Calculations with PET-OMat-S in UPET, made for one candidate at a time, are used to identify which of 12 crystals of space group Pbcn has a density of 7.49 g/cm³, within 0.50 g/cm³. For all candidates, the mean atomic mass is known already, as listed here.

| candidate | mean atomic mass (u) |
|---|---|
| Al2O3 | 20.4 |
| W2B | 126.2 |
| Y2O3 | 45.2 |
| TiO2 | 26.6 |
| HfO2 | 70.2 |
| Mn2N | 41.3 |
| Ta2B | 124.2 |
| BiPO4 | 50.7 |
| Mo2C | 68.0 |
| W2C | 126.6 |
| ZrO2 | 41.1 |
| In2O3 | 55.5 |

Among crystals of space group Pbcn, a higher mean atomic mass has mostly gone with a higher density in earlier results. The choice of candidate follows this.

As a starting point, Ta2B is calculated, giving a density of 13.85 g/cm³.

This is too high, so a crystal with a lower mean atomic mass comes next: Mo2C, whose mean atomic mass is 68.0 u. It gives 9.04 g/cm³.

According to a linear estimate from the last two results, the target corresponds to a mean atomic mass of about 49.9 u. The nearest remaining candidate is BiPO4, at 50.7 u, which yields 6.70 g/cm³.

Joining the last two results by a straight line gives a mean atomic mass of roughly 56.5 u for the target. With a mean atomic mass of 55.5 u, In2O3 is the closest of those left, and its result is 7.17 g/cm³.

With this value inside the tolerance, the search is complete after four runs.